Let me now determine at which pressure the lattice parameter c of B (R-3m) equals 12.3654 Å to within 0.0080 Å. I calculate it with PBEsol, running GPAW. The runs I have available cover 0, 2.5, 5, 7.5 and 10 GPa and nothing in between.

At 0 GPa I obtain 12.4927 Å. Since the value is too high and pressure usually shortens the lattice parameters, I shift to 5 GPa. The result there is 12.4093 Å. From a straight line through the two latest points I estimate about 7.6 GPa. So I run at 7.5 GPa, the nearest setting available, and find 12.3699 Å. This is close enough to the target of 12.3654 Å, and the search ends after three runs.

The table below lists all the runs I have just described, in the order in which I made them.

```
pressure (GPa)    c (Å)
0               12.4927
5               12.4093
7.5             12.3699
```